We looked for the biaxial strain in the (001) plane at which the density of BaSi (Cmcm) comes to 4.39 g/cm³, give or take 0.01 g/cm³. All runs were done with SevenNet-0 in SevenNet. Runs exist for -1.5, 0, +1.5 and +3 % and for no other settings.

A first calculation at 0 % comes out at 4.33 g/cm³.

The value so far is too low. Since stretching a crystal usually lowers its density, the next setting to try is -1.5 %, which gives 4.39 g/cm³.

This is close enough to the target of 4.39 g/cm³, and the search ends after two runs.